Screening crystals of space group R3 for a target minimum direct gap

The aim is to find which of 9 crystals of space group R3 has a minimum direct gap of 4.12 eV, within 0.10 eV. The minimum direct gap is calculated with HSEsol in VASP 6.6.1, one candidate at a time. Before the calculations, each structure was relaxed with PBE. Each candidate's mean atomic mass is already available, as listed below.

```
candidate  mean atomic mass (u)
AlGa3O6                      33
AlIn3O6                      47
AlB5N6                       14
AlGa5N6                      38
Y3AlO6                       39
HfZn2SnO6                    52
Li2TiWO6                     34
ScAl2GaO6                    26
ScIn3O6                      49
```

Among crystals of space group R3, a higher mean atomic mass has mostly gone with a smaller minimum direct gap in earlier results. The search uses this as a guide. The first candidate is AlGa3O6, with a minimum direct gap of 4.86 eV. The result is too high. Next is Y3AlO6, whose mean atomic mass is higher (39 u), giving 6.13 eV. The rule of thumb fails for Y3AlO6, whose result moved away from the target. So the mean atomic mass alone does not determine the outcome. The search continues. To lower the result, HfZn2SnO6 is chosen for its higher mean atomic mass of 52 u. It gives 4.17 eV. The result is within tolerance, and the search ends with this crystal after three runs.